## Identifying a crystal with the target formation energy among crystals that contain mercury

To find a formation energy of -1.40 eV/atom within 0.03 eV/atom among 8 crystals that contain mercury, candidates are calculated one at a time with PBEsol in Quantum ESPRESSO.

Each candidate's mean atomic mass, already known, is listed in the table.

| candidate | structure | mean atomic mass (u) |
|---|---|---|
| ZnHgO2 | P3m1 | 74 |
| TlHg | CsCl type | 202 |
| Cs2HgS2O6 | R-3m | 57 |
| Zn2CdHgTe4 | R3m | 119 |
| Cu2HgSiTe4 | I-42m | 108 |
| Hg3P2 | P4_2/nmc | 133 |
| CoHgPb2O4 | P4/mmm | 92 |
| MgHg2Te3 | P3m1 | 135 |

Previous results for crystals that contain mercury link a higher mean atomic mass mostly to a higher formation energy, and the choice is based on this.

We start with Zn2CdHgTe4, whose formation energy comes out as -0.30 eV/atom.

Too high. The next candidate has a lower mean atomic mass: Cs2HgS2O6, at 57 u, gives -1.42 eV/atom.

It is thus the crystal sought, identified after two runs.